Screening crystals of three elements for a specified minimum direct gap

Out of 13 crystals of three elements, I looked for one with a minimum direct gap of 0.8 eV, within 0.1 eV. Each candidate was calculated in turn using revPBE in GPAW 26.7.0. The geometries come from an earlier relaxation with r2SCAN.

The mean atomic mass of each candidate is already known and is listed in the table below.

| candidate | structure | mean atomic mass (u) |
|---|---|---|
| TaCuN2 | R-3m | 68.1 |
| Lu3AsSe3 | R3m | 119.5 |
| HfTi3O8 | C2/m | 37.5 |
| CsAuCl3 | I4/mmm | 87.2 |
| CdZnS2 | P3m1 | 60.5 |
| CdPbSe2 | P-4m2 | 119.4 |
| Al4AsP3 | Cm | 34.5 |
| Cs2SnI6 | Fm-3m | 127.3 |
| Si3SnO8 | Fmm2 | 27.6 |
| WGeO4 | Pnna | 53.4 |
| ZrSiC2 | P3m1 | 35.8 |
| GaAlAs2 | R3m | 61.6 |
| KYS2 | R-3m | 48.0 |

The choice of candidates was guided by earlier results for crystals of three elements, in which a higher mean atomic mass is mostly accompanied by a smaller minimum direct gap.

First, CdZnS2 was calculated, and the result is 1.3 eV.

As this is too high, a crystal with a higher mean atomic mass was needed, and TaCuN2, at 68.1 u, gives 0.9 eV.

The result is within the tolerance of the target, which means this is the crystal being looked for. The search took two runs.